Finding the biaxial strain in the (001) plane that gives Ba2ZrHfO6 (Fm-3m) a wanted density

We determine the biaxial strain in the (001) plane for which the density of Ba2ZrHfO6 (Fm-3m) equals 7.428 g/cm³ within 0.010 g/cm³, and we do so by running PBEsol calculations in VASP. For this question, the available settings are -1, -0.5, 0, +0.5 and +1 %, and we cannot compute any values in between.

At 0 %, our first run yields 7.319 g/cm³. So far the result is too low. We know that stretching a crystal usually lowers its density. This points to -0.5 %, which yields 7.374 g/cm³. From a linear estimate based on the last two runs, we expect the target near -0.99 %. We run at -1 %, the closest available setting, and obtain 7.429 g/cm³. This meets the target of 7.428 g/cm³ within the tolerance, and the search finishes after three runs.